**Finding the share of Te replaced by S at which ZrTe2 (single layer) attains a chosen lattice parameter a**

At what share of Te replaced by S does ZrTe2 (single layer) reach a lattice parameter a of 3.89 Å, within 0.01 Å? I addressed this with a series of PBEsol calculations in GPAW 26.7.0. Calculations can be carried out only at the following settings: 0, 33.3, 83.3 and 100 %.

I started the search at 83.3 %, which gave 3.67 Å. The result is too low, but one point cannot show the direction of change, so I added a run at 100 %. This gave 3.63 Å. This step went the wrong way, so the next run used 0 %, on the opposite side. It gave 3.89 Å. With this value inside the tolerance, I stopped the search after three runs in total.